## Matching a wanted Fermi velocity within crystals of space group R3m that contain nitrogen

Among 8 crystals of space group R3m that contain nitrogen, one with a Fermi velocity of 5.0 ×10⁵ m/s (tolerance 0.1 ×10⁵ m/s) is sought. Each candidate is calculated separately, rSCAN in VASP. All geometries come from a prior relaxation with PBE.

Candidates with their known mean atomic mass:

| candidate | mean atomic mass (u) |
|---|---|
| HfTiCN | 63 |
| HfVCN | 64 |
| B2SbN | 39 |
| HfNbCN | 74 |
| TaNbCN | 75 |
| BSbN2 | 40 |
| TiNbCN | 42 |
| ZrNbCN | 53 |

In earlier results for crystals of space group R3m that contain nitrogen, mean atomic mass and Fermi velocity mostly rise together: a higher mean atomic mass goes with a higher Fermi velocity. The next candidate is chosen on that basis. HfTiCN is calculated first and gives 6.7 ×10⁵ m/s. Too high, so a crystal with a lower mean atomic mass is next: TiNbCN (mean atomic mass 42 u). It gives 6.3 ×10⁵ m/s. To bring the value down, B2SbN is chosen for its lower mean atomic mass (39 u). Result: 4.3 ×10⁵ m/s. A linear estimate puts the target at a mean atomic mass of about 40 u. BSbN2 comes nearest with 40 u and yields 5.0 ×10⁵ m/s. The result is close enough to 5.0 ×10⁵ m/s, and the search ends with this crystal.